Finding the biaxial strain in the (11-20) plane at which Y (hcp) reaches a target mean nearest-neighbour distance

For Y (hcp), we look for the biaxial strain in the (11-20) plane that gives a mean nearest-neighbour distance of 3.57 Å within 0.01 Å. Each run is a calculation with MACE-MPA-0 in MACE. Runs are available at -1.5, -0.75, 0, +0.75 and +1.5 % and at no other settings.

Starting at 0 %, the value comes out as 3.53 Å.

It is known that stretching a crystal usually moves its atoms apart. With the present value too low, the search therefore continues with +0.75 %, and the result is 3.55 Å.

According to a straight line through the last two points, the target lies at roughly +1.50 %. At +1.5 %, the nearest available setting, the value is 3.57 Å.

This result lies within the tolerance of the target, and the search ends here.